Among 12 crystals that contain cadmium, we look for a Young's modulus of 148.9 GPa within 5.0 GPa. Candidates are run one after another with SevenNet-l3i5 in SevenNet.

Earlier calculations give the mean nearest-neighbour distance of each candidate, listed below.

```
candidate,structure,mean nearest-neighbour distance (Å)
AlTlCdTe4,I-4,2.736
ZnCd3F8,Cmmm,2.147
CdSnAs2,R-3m,2.860
Cd5Te2Se2S,R3m,2.690
Al4CdSnO8,C2/m,1.917
Mg2ZnCdSe4,C2/m,2.739
Al4CdSnO8,F-43m,2.005
Mg2ZnCdO4,R3m,2.172
MgScGa3CdO8,R3m,2.037
ZnCd2Te3,I-4m2,2.783
In2CdGeO6,R3,2.017
Mg7ZnCd2Te10,Pm,2.798
```

Earlier results for crystals that contain cadmium show that those with a larger mean nearest-neighbour distance mostly have a lower Young's modulus. This guides the choice of candidates.

The first candidate is Cd5Te2Se2S, with a Young's modulus of 35.3 GPa. The value lies below the target. Next is Al4CdSnO8 (F-43m), whose mean nearest-neighbour distance of 2.005 Å is smaller, and it gives 101.3 GPa. With the result too low, we turn to Al4CdSnO8 (C2/m), which has a smaller mean nearest-neighbour distance (1.917 Å). Result: 149.8 GPa. Here the search ends, since this is the crystal that was looked for.